# On the biaxial strain in the (001) plane needed for a given density in ZrO2 (Pca2_1)

For ZrO2 (Pca2_1), the aim is a density of 6.172 g/cm³, within 0.008 g/cm³, and the biaxial strain in the (001) plane needed for it is sought through calculations with PET-OMAD-S in UPET 0.3.1. Runs could be performed at -1, -0.5, 0, +0.5 and +1 % and at no other settings.

The first run, at +0.5 %, gives 6.045 g/cm³.

Here the value was too low, and stretching a crystal usually lowers its density. The next setting chosen on that basis was -0.5 %, giving 6.126 g/cm³.

By a linear estimate from the last two runs, the target lies at about -1.07 %. At -1 %, the nearest setting available, the value is 6.167 g/cm³.

This meets the target: at -1 % the value is 6.167 g/cm³, after three runs in all.